# Adjusting strain along [11-20] under uniaxial stress to bring Mg2GeO4 (P-3m1) to a target uniaxial stress

I want the strain along [11-20] under uniaxial stress at which Mg2GeO4 (P-3m1) has a uniaxial stress of −2.42 GPa, to within 0.20 GPa. The runs are r2SCAN calculations in VASP 6.6.1. I can only run the calculations at -1.6, -0.8, +0.8 and +1.6 %.

Starting point: +0.8 %, giving 1.20 GPa. The value so far is too high. Since more stretching needs more tensile stress, I moved to −1.6 %, which gives −2.49 GPa.

That is within the tolerance, so I stop here after two runs. By interpolation between runs, I put the exact crossing of −2.42 GPa at about −1.554 %.